## Finding the pressure that gives HgO (rock salt) the wanted Fermi velocity

The question is at which pressure the Fermi velocity of HgO (rock salt) reaches 3.35 ×10⁵ m/s, within 0.01 ×10⁵ m/s. I answered it with PBEsol calculations in SIESTA. At the moment the only settings I can compute are 0, 4, 8, 12 and 16 GPa.

Starting at 0 GPa, I got 3.11 ×10⁵ m/s. My first run sat at the very end of the available settings. Its value came out too low. So the search can only move in one direction. I ran 4 GPa next. The result is 3.18 ×10⁵ m/s. A linear estimate through the last two runs points to about 13.7 GPa. 12 GPa is the nearest setting available, and it gives 3.30 ×10⁵ m/s. From the last two runs, a linear estimate gives about 15.3 GPa. The closest available choice is 16 GPa. The result there is 3.36 ×10⁵ m/s. That result meets the target within the tolerance. No further runs are needed.